### Selecting from crystals of three elements by longitudinal speed of sound

Target longitudinal speed of sound 8.5 km/s, tolerance 0.2 km/s, among 11 crystals of three elements. Calculations one candidate at a time, PET-MAD-S 1.6 in UPET 0.3.1. Volume per atom of each candidate, from earlier calculations:

```
candidate,volume per atom (Å³)
Hg3Te2Se (Imm2),33.6
TiNb3N4 (Imm2),10.6
GaIn2N3 (P3m1),14.2
TiWO5 (Pmn2_1),13.1
Cu4Br3Cl (Pm-3m),18.4
Al3P2N (P3m1),16.9
GaAlN2 (P3m1),10.9
La3CdHg2 (P-3m1),29.8
LiAg4Sb2 (R-3m),20.4
W3MoSi8 (Immm),13.3
WSiGe (Cmmm),14.2
```

Among crystals of three elements, those with a larger volume per atom have mostly had a lower longitudinal speed of sound in earlier results. The choice follows this trend. The first candidate, LiAg4Sb2, gives 2.7 km/s. A smaller volume per atom should raise the result. Candidate GaAlN2 (10.9 Å³) gives 8.6 km/s. That matches the target within tolerance. The search ends with this crystal.